The question is at which strain along [001] under uniaxial stress the volume per atom of Ca2Br3Cl (Pm) reaches 31.75 Å³, within 0.01 Å³. We answer it with r2SCAN calculations in VASP. For this question, only the settings -1.2, 0, +1.2 and +2.4 % are open to us in the runs.

At +1.2 %, the first calculation gives 31.88 Å³. Known from physics: stretching a crystal usually gives it more volume. With the current value too high, the search moves to -1.2 % and obtains 31.75 Å³. That is close enough to the target, and no further run is needed.